For 8 crystals of space group P-4m2, the basal-plane lattice thermal conductivity at 300 K is calculated with PBEsol in GPAW, candidate by candidate, until one reaches 37.0 W/(m K) within 4.0 W/(m K). For each candidate, the transverse speed of sound is already known from earlier calculations:

\begin{tabular}{lr}
\hline
candidate & transverse speed of sound (km/s) \\
\hline
TiSiC2 & 4.0 \\
Zn2SeS & 2.6 \\
MgCdSe2 & 1.8 \\
SiC3 & 8.9 \\
MgCdTe2 & 1.6 \\
ZnHgS2 & 1.9 \\
Si3Ge & 4.3 \\
TiSnC2 & 3.1 \\
\hline
\end{tabular}

Earlier results for crystals of space group P-4m2 show that those with a higher transverse speed of sound mostly have a higher basal-plane lattice thermal conductivity at 300 K. The search uses this to choose the next candidate. Calculation of ZnHgS2 comes first and gives 4.4 W/(m K). The result lies below the target. Next is TiSnC2, whose transverse speed of sound of 3.1 km/s is higher, and the calculation gives 72.7 W/(m K). The linear estimate from the last two results is a transverse speed of sound of about 2.5 km/s. The closest remaining candidate is Zn2SeS, with 2.6 km/s. It gives 19.8 W/(m K). Result of the search: no match. Over three runs, the computed values together with the search rule have placed the expected transverse speed of sound between 2.6 km/s and 3.1 km/s, and no untried candidate is in that range. The closest value obtained is 19.8 W/(m K) for Zn2SeS.